Using SevenNet-l3i5 in SevenNet, I calculate the mean nearest-neighbour distance of 16 crystals that contain magnesium one by one until one comes to 2.8026 Å, within 0.0300 Å. The mean atomic mass of each candidate is already known and listed below.

\begin{tabular}{lrr}
\hline
candidate & structure & mean atomic mass (u) \\
\hline
RbMg2BO3F2 & R32 & 26 \\
MgZn2Cd3O6 & Cm & 49 \\
MgV2O4 & Imma & 27 \\
MgNi2Sn & Heusler & 65 \\
LiMg2Pt & Heusler & 63 \\
MgZnCd4N4 & P4/mmm & 60 \\
LuMgScGe2 & Cmmm & 78 \\
Mg2Al3GaO8 & R-3m & 23 \\
Mg4CuO5 & I4/mmm & 24 \\
Mg2ZnCd3Te6 & P31m & 101 \\
Mg2SeS & P6\_3mc & 40 \\
Mg2CuGeO4 & R3m & 31 \\
Mg3Al2S6 & R3 & 29 \\
Mg4Zr2SiGeN8 & P1 & 31 \\
Mg4Te3Se & P3m1 & 70 \\
MgZnGeSnO6 & R3 & 38 \\
\hline
\end{tabular}

I choose the candidates using a trend from earlier results: among crystals that contain magnesium, the mean nearest-neighbour distance is mostly larger where the mean atomic mass is higher.

I begin the search with MgZnCd4N4 and obtain 2.1139 Å. The result is below the target. I therefore choose Mg2ZnCd3Te6, with a higher mean atomic mass of 101 u, and get 2.7808 Å. I have found my crystal. Mg2ZnCd3Te6 comes to 2.7808 Å, after two runs in total.